Which of these 12 crystals of space group I4/mmm that contain palladium has an elastic constant C44 of 88.3 GPa, within 2.0 GPa? We find out by calculating one candidate after another with PBEsol in the unnamed code.

Earlier calculations give the mean nearest-neighbour distance for each candidate, as follows.

\begin{tabular}{lr}
\hline
candidate & mean nearest-neighbour distance (Å) \\
\hline
Ta3Pd2 & 2.7305 \\
InCuPd2 & 2.7212 \\
Rb2AgPdF6 & 2.2686 \\
V4Pd5 & 2.6385 \\
ScPd7As2 & 2.5524 \\
Ti3Pd2 & 2.6425 \\
Fe2PdPt5 & 2.7235 \\
ZrPd7As2 & 2.5712 \\
V3Pd2 & 2.5479 \\
Ta8Pd & 2.8137 \\
Pd3Mo & 2.7058 \\
AlPd8 & 2.7005 \\
\hline
\end{tabular}

Earlier results on crystals of space group I4/mmm that contain palladium link the two properties. Where the mean nearest-neighbour distance is larger, the elastic constant C44 is mostly higher as well, and this guides which candidate to try.

Starting with Ta3Pd2, we get an elastic constant C44 of 109.5 GPa. Too high. So next a crystal with a smaller mean nearest-neighbour distance: V4Pd5, whose mean nearest-neighbour distance is 2.6385 Å. It gives 72.5 GPa. The last two results, on a straight line, point to a mean nearest-neighbour distance of about 2.6778 Å. AlPd8 is closest with 2.7005 Å and gives 88.6 GPa. With 88.6 GPa, AlPd8 is within the tolerance. Done after three runs.